# Finding a crystal with a specified band gap among crystals of space group R3m that contain sulfur

Among 9 crystals of space group R3m that contain sulfur, we seek one with a band gap of 1.3 eV within 0.1 eV. The calculations use SCAN as implemented in VASP, one candidate at a time. We used structures relaxed previously with PBE.

For guidance, the known mean atomic mass of each candidate appears below.

| candidate | mean atomic mass (u) |
|---|---|
| CrAgSeS | 67.7 |
| Cd5Te4S | 110.5 |
| Ge4SnTe4S | 95.2 |
| SrSnS3 | 60.5 |
| NaBS2 | 24.5 |
| CdSnTeS | 97.7 |
| ZnHg4Te3S2 | 131.5 |
| LiBS2 | 20.5 |
| Pb5Te4S | 157.8 |

Earlier results for crystals of space group R3m that contain sulfur show that a higher mean atomic mass mostly goes with a smaller band gap. This trend guides the choice of candidates.

The search begins with Cd5Te4S. Its band gap is 0.5 eV. Since the value is below the target, we try NaBS2, with a lower mean atomic mass of 24.5 u. This gives 0.9 eV. This falls short of the target. The next candidate has a lower mean atomic mass. We choose LiBS2, with 20.5 u, which yields 1.3 eV. The search is complete after three runs, as this crystal meets the target within the tolerance.